We ask at which pressure the minimum optical phonon frequency of MgHgTe2 (I-42d) reaches 20.48 cm⁻¹ within 0.80 cm⁻¹, and answer this with PBEsol calculations in the unnamed code. We compute this quantity only at 0, 1, 2 and 3 GPa.

The search begins at 2 GPa, which yields 18.67 cm⁻¹. This is too low, and a single run does not show which way to go, so we add a second run at 0 GPa, which gives 25.54 cm⁻¹.

The runs at 0 GPa and 2 GPa enclose the target. A run at 1 GPa, in between, gives 22.55 cm⁻¹. The results for 1 GPa and 2 GPa enclose the target of 20.48 cm⁻¹, but the available settings do not allow a closer approach. The nearest result comes from 2 GPa and equals 18.67 cm⁻¹. Linear interpolation gives an estimate of about 1.5 GPa for the target.